## Screening films that contain oxygen by ionisation energy

Among 10 films that contain oxygen, you look for an ionisation energy of 6.918 eV, with a tolerance of 0.100 eV. The calculations run one by one in CP2K with PBEsol. Before these calculations, another method, HSE06, relaxed the structures.

Earlier calculations give the band gap for every candidate. We collect these values in the following table.

```
candidate,crystal structure,film,band gap (eV)
LaNbO4(110),C2/c,4.9 Å,4.3
Ba2Cu2O3(100),C2/m,19.4 Å,1.7
MgGeO3(10-11),R-3,12.3 Å,2.5
LaTaO4(110),Cmc2_1,3.8 Å,4.2
Mg2V2O7(110),C2/m,10.1 Å,2.9
NbGaO4(001),P2/c,12.4 Å,2.7
TeO2(100),P2_12_12_1,4.3 Å,3.4
Ba2Sn3O8(110),C2/m,17.1 Å,1.9
HfO2(100),P2_1/c,5.0 Å,3.7
Ba3MoO6(010),C2/m,6.0 Å,2.6
```

We pick candidates with a simple rule that holds for films that contain oxygen: a larger band gap usually comes with a higher ionisation energy. Ba3MoO6(010) comes first, with an ionisation energy of 4.392 eV. To raise the value, you take LaTaO4(110), with a larger band gap (4.2 eV), and obtain 5.915 eV. Too low, so you choose LaNbO4(110), whose band gap is larger at 4.3 eV. The calculation gives 6.858 eV. LaNbO4(110) yields 6.858 eV and meets the target. This takes three runs in total.